The question is at which biaxial strain in the (0001) plane the mean nearest-neighbour distance of WSiC2 (P3m1) reaches 1.909 Å, within 0.001 Å. Calculations with PBEsol in the unnamed plane-wave code answer it. Each run must use one of the settings -3.6, -2.4, -1.2 and 0 %.

A first calculation at −3.6 % yields 1.900 Å.

It is known that stretching a crystal usually moves its atoms apart. The value reached so far is too low. The next run therefore uses −2.4 %. Its result is 1.909 Å.

The result matches the target of 1.909 Å within the tolerance. The search stops after two runs.